Finding a target band gap among crystals that contain oxygen

Among 15 crystals that contain oxygen, one with a band gap of 2.4 eV, within 0.1 eV, is sought. Calculations use PBEsol in VASP, for one candidate at a time.

The following table lists the formation energy of the candidates. All values come from earlier calculations.

| candidate | structure | formation energy (eV/atom) |
|---|---|---|
| ZnSn5O6 | P-3m1 | −0.9404 |
| CaIrO3 | Cmcm | −1.7897 |
| CrInO3 | Pnma | −1.7974 |
| Na2CoGeO4 | P-3m1 | −1.0890 |
| V2NiO6 | P-1 | −2.0362 |
| Cu2SiGeO6 | R3 | −1.5147 |
| VInSi2O8 | I-4m2 | −2.2523 |
| SrCrO4 | P2_1/c | −2.4670 |
| Li8SnO6 | P6_3cm | −1.8831 |
| ZnCdW4O10 | Amm2 | −1.5626 |
| La3AlO6 | Cmc2_1 | −3.4506 |
| Ta2NbVO8 | Imm2 | −2.6933 |
| Ba2Zr2Ge3O12 | R-3 | −2.5344 |
| ScVPb2O6 | P4/mmm | −2.1426 |
| KBaHfNbO6 | F-43m | −3.0922 |

The choice follows a trend seen in earlier results for crystals that contain oxygen. Those with a higher formation energy mostly have a smaller band gap.

The first candidate is VInSi2O8. Its band gap comes out at 1.1 eV.

The result is too low. We turn to a lower formation energy and choose Ta2NbVO8 (−2.6933 eV/atom). It yields 0.0 eV.

For Ta2NbVO8, the value moved away from the target, contrary to the rule of thumb. The formation energy alone does not decide the result. We continue. Since the result is too low, La3AlO6 comes next. Its formation energy of −3.4506 eV/atom is lower. The calculation gives 4.2 eV.

By a straight line through the last two results, the target needs a formation energy of about −3.1260 eV/atom. We pick KBaHfNbO6, whose formation energy of −3.0922 eV/atom is closest. It gives 2.4 eV.

This meets the target of 2.4 eV, so the search ends here.